### Finding the biaxial strain in the (001) plane that gives Na2LiCo3O6 (C2/m) a target strain normal to the plane

At which biaxial strain in the (001) plane does the strain normal to the plane of Na2LiCo3O6 (C2/m) reach -1.48 %, within 0.30 %? I answer this with PET-OMat-S calculations in UPET. The available settings are -3, -1.5, +1.5 and +3 %, and I have no runs between them.

I start at +3 %, which gives -2.67 %. So far the result is too low, and a crystal that is stretched in a plane usually gets thinner across it. I therefore tried -1.5 % next and got 1.37 %. A straight line through the last two runs reaches the target at about +1.7 %. The nearest available setting is +1.5 %, which gives -1.42 %. That is close enough to the target of -1.48 %, and the search ends here.